This entry determines the share of O replaced by P at which TaInO4 (P2/c) attains a lattice parameter c of 5.18 Å, within a tolerance of 0.02 Å. The calculations use r2SCAN and were run in the unnamed plane-wave code. The available settings are restricted to 0, 3.12, 6.25 and 12.5 %, and no intermediate values can be computed.

Starting at 3.12 %, one obtains 5.22 Å. This is too high. Since a single run does not show in which direction to proceed, a second run is made at 6.25 %. It gives 5.29 Å. On a linear estimate from the preceding two runs, the target should be met near 1.3 %. The next run is at 0 %, the nearest setting available, and gives 5.17 Å. The result is thus close enough to the target, and the search is complete after three runs.